The question addressed was which of 13 crystals of space group P-42m attains a lattice parameter a of 5.867 Å, within 0.040 Å. The lattice parameter a was calculated successively for single candidates, using PET-OMat-S+D3(BJ) with UPET 0.3.1. The table below gives the previously known mean atomic mass of each candidate.

| candidate | mean atomic mass (u) |
|---|---|
| In4SbAs2P | 95.23 |
| Cd4TeSe2S | 95.91 |
| Mg4Te2SeS | 57.93 |
| Zr2HfTiO8 | 44.73 |
| Ga5CuTe8 | 102.35 |
| Zn4TeSe2S | 72.39 |
| Al4Sb2AsP | 57.17 |
| CdHg3Br8 | 112.78 |
| Ga5CuS8 | 47.76 |
| Cd4Te2SeS | 101.98 |
| AlGa2InAs4 | 72.62 |
| CdHg3Cl8 | 83.15 |
| Al2GaInN4 | 36.82 |

The selection is guided by earlier results for crystals of space group P-42m, in which a higher mean atomic mass mostly went with a larger lattice parameter a.

For Mg4Te2SeS, calculated first, the result was 6.101 Å. The value exceeds the target. Accordingly, Ga5CuS8, whose mean atomic mass is lower at 47.76 u, was calculated next and yielded 5.166 Å. A linear estimate from the last two results indicated a mean atomic mass of about 55.38 u. The nearest remaining candidate, Al4Sb2AsP (57.17 u), yielded 5.846 Å. The target of 5.867 Å is thus met within the tolerance, and the search is concluded after three runs.